At what share of Hg replaced by Zn does the lattice parameter b of MgCdHg2Te4 (Pmm2) come to 8.899 Å, to within 0.020 Å? I looked for it with PBEsol, run in SIESTA 5.4.2. The runs are limited to 0, 25, 50, 75 and 100 %.

At 50 %, the first result is 9.072 Å. That is too high. One run doesn't show which way to go, so I made a second one at 25 %. It gives 9.149 Å. That step went the wrong way. So I tried 75 %, on the other side. It gives 8.984 Å.

The change went the right way but fell short. Going on to 100 % gives 8.897 Å. That is close enough to the target of 8.899 Å, and I stopped there. For exactly 8.899 Å, interpolation between the runs gives about 99.4 %.

The table below lists every run in the order it was done.

```
share replaced (%),b (Å)
50,9.072
25,9.149
75,8.984
100,8.897
```